This search looked for the biaxial strain in the (001) plane at which LiHO (P4/nmm) had a strain normal to the plane of -1.687 %, within 0.200 %. All runs used r2SCAN+D4 in VASP 6.6.1. Only the settings -2, -1, +1 and +2 % were accessible to the calculations.

Starting at +2 %, the calculation returned -2.194 %.
The next setting followed from physics: a crystal that is stretched in a plane usually gets thinner across it. As the value was too low, we ran +1 %, which gave -1.018 %.
Both +1 % and +2 % were run, and their results bracketed -1.687 % without either falling inside the tolerance. The nearer one was +2 %, which gave -2.194 %. Joining the two results by a straight line suggested that the target would be met at about +1.6 %.